This record addresses the following question: which of 13 crystals that contain zinc has a mean nearest-neighbour distance of 2.3256 Å, within 0.0300 Å? The mean nearest-neighbour distance is calculated for one candidate at a time with PBEsol+U in VASP 6.6.1.

The following table gives the known mean atomic mass for all candidates.

| candidate | structure | mean atomic mass (u) |
|---|---|---|
| ZnCd3Se2S2 | P3m1 | 78.08 |
| Mg2ZnHgTe4 | I-42m | 103.12 |
| ZnCd2SeS2 | Imm2 | 72.22 |
| Mg2ZnCdO4 | P3m1 | 36.30 |
| Mg2ZnHgTeS3 | Cm | 67.30 |
| ZnCd2Br4F2 | Pmmm | 71.98 |
| ZnCdW2O8 | P2 | 56.12 |
| ScZnAlO4 | R3m | 28.76 |
| ZnAlSeN | R3m | 46.34 |
| ZnPbTe2 | P-4m2 | 131.94 |
| ZnCdSeS | P3m1 | 72.21 |
| Zn2SeS | P3m1 | 60.45 |
| Mg2ZnHgTe2S2 | Fmm2 | 79.24 |

In earlier results for crystals that contain zinc, the mean nearest-neighbour distance was mostly larger when the mean atomic mass was higher. This tendency is used to select among the candidates. The first candidate is Mg2ZnHgTe2S2, with a mean nearest-neighbour distance of 2.4756 Å. As the result exceeds the target, the next candidate should have a lower mean atomic mass. Mg2ZnHgTeS3, with 67.30 u, yields 2.4136 Å. A straight line through the last two results puts the target at a mean atomic mass of about 50.35 u. Of the remaining candidates, ZnAlSeN comes nearest (46.34 u) and gives 2.0606 Å. The straight line through the two most recent results reaches the target at a mean atomic mass of about 62.07 u. Zn2SeS, whose mean atomic mass of 60.45 u is nearest, yields 2.3290 Å. As the result falls within the tolerance, this crystal is the one the search was for.